We look for a crystal with a transverse speed of sound of 4.4 km/s, within 0.1 km/s. There are 13 crystals of space group Imm2 to choose from. Each candidate is calculated on its own, with MACE-MPA-0 in MACE.

The table below shows the volume per atom for each candidate. These values come from earlier calculations.

| candidate | volume per atom (Å³) |
|---|---|
| Ge3Sn3N8 | 11.85 |
| In4AgAu3O8 | 15.58 |
| Ti2AlAs | 16.46 |
| Fe3NiB4 | 7.80 |
| TiTaN2 | 10.34 |
| Zn4CdO5 | 13.21 |
| AlGa3InSb5 | 30.98 |
| Cd2MoC2 | 18.66 |
| NbVO4 | 18.97 |
| Mg2Hg3Te5 | 36.11 |
| Ta3As2P | 16.81 |
| CoIrRu | 13.20 |
| MgCd4Te5 | 36.39 |

Earlier results for crystals of space group Imm2 show a pattern. Those with a larger volume per atom mostly have a lower transverse speed of sound. This guides our choice.

We start with TiTaN2. Its transverse speed of sound comes out as 3.8 km/s. This is too low. So we pick a crystal with a smaller volume per atom: Fe3NiB4, with 7.80 Å³. It gives 4.4 km/s. This matches the target of 4.4 km/s. The search ends here.